The bulk modulus of VMoGe4 (Cmme) as a function of share of Ge replaced by Si

For VMoGe4 (Cmme), which share of Ge replaced by Si brings the bulk modulus to 182 GPa, give or take 2 GPa? We find out by running PBEsol in the unnamed code. In this set of calculations, runs are possible at 0, 25, 50, 87.5 and 100 % and nowhere in between.

Our first calculation is at 87.5 %, and it gives 197 GPa. The value is too high, and one run alone does not show the direction, so we add a run at 100 %. Result: 202 GPa. A linear estimate from the last two points puts the target near 50 %, so we run at 50 %, the closest setting, and get 182 GPa. That meets the target, so we stop after three runs.

All runs so far, listed in the order they were done:

| share replaced (%) | bulk modulus (GPa) |
|---|---|
| 87.5 | 197 |
| 100 | 202 |
| 50 | 182 |